I looked for the share of O replaced by N at which the lattice parameter c of LiScBi2O7 (C2) comes to 5.490 Å, within 0.003 Å, using PBE in VASP 6.6.1. Runs are possible only at 0, 4.76, 7.14 and 14.29 %.

The first setting is 4.76 %. The result is 5.445 Å.

That is too low, and one run does not show which way to go, so the second run is at 7.14 %. It gives 5.455 Å.

A straight line through the last two runs reaches the target at about 15.5 %. The nearest available setting is 14.29 %, which gives 5.489 Å.

The result is within the tolerance. The search is finished after three runs.